# Which pressure gives MgZnSi2N4 (Pc) the wanted lattice parameter b

We searched for the pressure that gave MgZnSi2N4 (Pc) a lattice parameter b of 5.0945 Å, within 0.0080 Å. The calculations used PBEsol in the unnamed code. Runs were possible only at 0, 5, 10 and 20 GPa.

At 0 GPa, the first run gave 5.2538 Å. We had a value that was too high. The physics was clear: pressure usually shortens the lattice parameters. So 5 GPa came next. Its result was 5.2091 Å. From the last two runs, a straight line gave about 17.8 GPa. We took 20 GPa, the closest available. It gave 5.0949 Å. The target was 5.0945 Å, and this result fell within the tolerance. The search ended.